The question for InAg2 (P6_3/mmc) is this: at which pressure does its volume per atom come to 17.905 Å³, within 0.100 Å³? Calculations with PBE in VASP will tell us. The only settings at which we can run the calculation are 0, 2.5, 5 and 10 GPa.

We begin at 0 GPa, where the calculation yields 19.773 Å³. To correct a value that is too high, we use the fact that pressure lowers the volume per atom. It points to 5 GPa as the next setting, for which we find 18.649 Å³. Fitting a straight line to the last two points, we expect the target at about 8.3 GPa, so the next run is at 10 GPa, the nearest available setting. It yields 17.839 Å³. Since this is within the tolerance of the target, the search ends at this point.